The question addressed here is what strain along [010] under uniaxial stress gives CuAu2Sn3 (C2/m) a volume per atom of 21.025 Å³, within 0.008 Å³. It is answered by a sequence of PBEsol calculations in VASP. Calculations are available only at the following settings: -2, -1, 0, +1 and +2 %.

At +1 %, the initial calculation yields 21.143 Å³. So far the result is too high. It is known that stretching a crystal usually gives it more volume. The search therefore moves to 0 %, which yields 21.109 Å³. A linear estimate based on the last two results places the target near -2.5 %. The closest setting that can be used is -2 %, and it yields 21.029 Å³. This is close enough to the target of 21.025 Å³ to satisfy the tolerance. The search therefore ends, having required three runs.